Calculations with PBE in VASP are used to identify which of 11 point defects in crystals that contain nitrogen has a change in volume per atom of 1.03 %, within 0.20 %. The candidates are treated one at a time.

The following table lists the distance to the site's neighbours of the candidates, taken from earlier calculations.

```json
[
  {"candidate": "YBe2BrN2", "crystal structure": "P-6m2", "defect": "Se-doped, cell of 24 atoms", "mean distance to neighbours (Å)": 2.2572},
  {"candidate": "AlGa2PN2", "crystal structure": "Cm", "defect": "Sn-doped, cell of 36 atoms", "mean distance to neighbours (Å)": 2.5716},
  {"candidate": "Si5GeN8", "crystal structure": "R-3m", "defect": "Ce-doped, cell of 56 atoms", "mean distance to neighbours (Å)": 2.1247},
  {"candidate": "Ta2Nb4C3N3", "crystal structure": "P3m1", "defect": "16.7% Si", "mean distance to neighbours (Å)": 2.7863},
  {"candidate": "Ge3N4", "crystal structure": "P6_3/m", "defect": "Ga-doped, cell of 28 atoms", "mean distance to neighbours (Å)": 1.9087},
  {"candidate": "Zn3BN3", "crystal structure": "P4/mmm", "defect": "S-doped, cell of 28 atoms", "mean distance to neighbours (Å)": 2.3873},
  {"candidate": "ZrHf3Nb2N6", "crystal structure": "P3m1", "defect": "O-doped, cell of 36 atoms", "mean distance to neighbours (Å)": 2.3504},
  {"candidate": "Zr4C3N", "crystal structure": "R-3m", "defect": "16.7% B", "mean distance to neighbours (Å)": 2.4143},
  {"candidate": "AlGa5PN5", "crystal structure": "P3m1", "defect": "6.67% O", "mean distance to neighbours (Å)": 2.0847},
  {"candidate": "Zr2HfCrN4", "crystal structure": "R3m", "defect": "Ni-doped, cell of 32 atoms", "mean distance to neighbours (Å)": 2.3070},
  {"candidate": "Sc2AlN3", "crystal structure": "P2/m", "defect": "16.7% C", "mean distance to neighbours (Å)": 2.2229}
]
```

The choice is guided by earlier results for point defects in crystals that contain nitrogen, in which those with a larger distance to the site's neighbours mostly also have a larger change in volume per atom. The first candidate is Sn-doped AlGa2PN2, whose change in volume per atom comes out as 9.58 %. The result lies above the target. Moving to a smaller distance to the site's neighbours, the next candidate is Ga-doped Ge3N4, at 1.9087 Å, and it gives 1.00 %. The result matches the target of 1.03 %, so this is the crystal that was looked for.